For BaTi2PbO6 (Amm2), the question was which pressure would bring the mean nearest-neighbour distance to 2.0388 Å, within 0.0020 Å. Runs with PBEsol in Quantum ESPRESSO were made to settle it. Runs could be carried out only at 0, 5, 10 and 20 GPa, so the search was restricted to these settings.

The first run, at 10 GPa, gave 2.0515 Å. Too high, but one run alone did not reveal which way to move. A run at 0 GPa followed and gave 2.0271 Å. A straight line through the last two runs reached the target at about 4.8 GPa. The nearest available setting was 5 GPa, which gave 2.0387 Å. With the result inside the tolerance around the target of 2.0388 Å, the search finished after three runs.